A target bulk modulus among crystals that contain mercury

One candidate at a time, PBE calculations in VASP 6.6.1 give the bulk modulus of 12 crystals that contain mercury, until one reaches 60.0 GPa within 1.0 GPa. The table below collects the mean nearest-neighbour distance of all candidates, as obtained in earlier calculations.

\begin{tabular}{lr}
\hline
candidate & mean nearest-neighbour distance (Å) \\
\hline
Zn2Hg3Te4Se (Cm) & 2.69 \\
CuAgHgI4 (P222) & 2.70 \\
RbHgCl3 (cubic perovskite) & 2.90 \\
Hg3SI (Pm-3m) & 2.93 \\
Cd2HgTe3 (P3m1) & 2.87 \\
Cd3HgSeS3 (P3m1) & 2.59 \\
ZnHgS2 (R3m) & 2.42 \\
CdHgTeS (Pmm2) & 2.70 \\
MgHgSe2 (P3m1) & 2.64 \\
Be2Hg2SeS3 (P3m1) & 2.29 \\
Hg4Te2SeS (P3m1) & 2.73 \\
ZnIn4HgS8 (F-43m) & 2.54 \\
\hline
\end{tabular}

In crystals that contain mercury, the bulk modulus is mostly lower when the mean nearest-neighbour distance is larger, as earlier results show. The search uses this trend to pick candidates.

The first run, for CuAgHgI4, yields a bulk modulus of 14.9 GPa. With the value too low, Be2Hg2SeS3 follows, with a smaller mean nearest-neighbour distance of 2.29 Å. It yields 60.3 GPa. The result is close enough to the target, and the search stops at this crystal.